# Selecting a candidate by maximum zone-centre phonon frequency without LO shift from crystals of space group P3m1

To find which of 10 crystals of space group P3m1 reaches a maximum zone-centre phonon frequency without LO shift of 261 cm⁻¹ (within 20 cm⁻¹), candidates were run one by one with MACE-MPA-0 in MACE.

The mean atomic mass of every candidate is already known and is listed below.

```json
[
  {"candidate": "CuAgPtIr", "mean atomic mass (u)": 139.68},
  {"candidate": "Ir7SiGe", "mean atomic mass (u)": 160.69},
  {"candidate": "YZr2Hf", "mean atomic mass (u)": 112.46},
  {"candidate": "TiHgCO", "mean atomic mass (u)": 69.12},
  {"candidate": "SrMgCuP2", "mean atomic mass (u)": 47.48},
  {"candidate": "CdPbSeS", "mean atomic mass (u)": 107.66},
  {"candidate": "ZrSi5SnC5", "mean atomic mass (u)": 34.20},
  {"candidate": "AlGa3Sb3As", "mean atomic mass (u)": 84.54},
  {"candidate": "Mg3Hg5SeS7", "mean atomic mass (u)": 86.20},
  {"candidate": "Ge7Sn2Pb3", "mean atomic mass (u)": 113.95}
]
```

As earlier results for crystals of space group P3m1 show, a higher mean atomic mass usually means a lower maximum zone-centre phonon frequency without LO shift. Candidates are chosen with this in mind. Starting with ZrSi5SnC5 gives a maximum zone-centre phonon frequency without LO shift of 794 cm⁻¹. Too high. Moving to a higher mean atomic mass, the next candidate is CuAgPtIr (139.68 u), which gives 194 cm⁻¹. Linear estimate from the last two results: a mean atomic mass of about 127.90 u. The closest candidate left is Ge7Sn2Pb3, at 113.95 u, which yields 237 cm⁻¹. From the last two results, a linear estimate calls for a mean atomic mass of roughly 99.59 u. Next is CdPbSeS, with 107.66 u, returning 266 cm⁻¹. Target of 261 cm⁻¹ met. This crystal is the one the search was after.